Calculations with PBEsol in VASP tell us at which pressure the mean nearest-neighbour distance of CaC2 (I4/mmm) equals 1.6815 Å within 0.0010 Å. Only the settings 0, 2, 4, 6 and 8 GPa are available for a run, and the search stays within them.

The first run, at 0 GPa, gives 1.6884 Å.

At this point the value is too high. The next run uses 4 GPa, because pressure usually brings the atoms closer together, and it gives 1.6751 Å.

Drawing a straight line through the last two results, we expect the target at about 2.1 GPa. The closest setting we can use is 2 GPa, which yields 1.6815 Å.

With 1.6815 Å at 2 GPa, the result lies close enough to 1.6815 Å, and the search ends after three runs.

The following table collects all the runs from this section in the order of calculation.

```
pressure (GPa)  mean nearest-neighbour distance (Å)
0                                            1.6884
4                                            1.6751
2                                            1.6815
```